At which biaxial strain in the (001) plane does the c-axis Drude plasma energy of Ta (bcc) reach 8.99 eV, within 0.01 eV? We answer this with calculations using r2SCAN in the unnamed plane-wave code. Runs are available at -1.5, -0.75, +0.75 and +1.5 % and at no other settings.

The first run, at −1.5 %, gives 8.72 eV. The value from the first run, made at the end of the range, is too low. The remaining settings all lie on one side, so +0.75 % comes next. It yields 8.94 eV. A linear estimate from the last two runs points to about +1.26 %. The nearest setting available is +1.5 %, and there the result is 8.99 eV. That result is close enough to 8.99 eV, and we can stop.

Below is the full list of runs from the steps above, kept in the order in which they were made.

```
strain (%)  c-axis Drude plasma energy (eV)
−1.5                                   8.72
0.75                                   8.94
1.5                                    8.99
```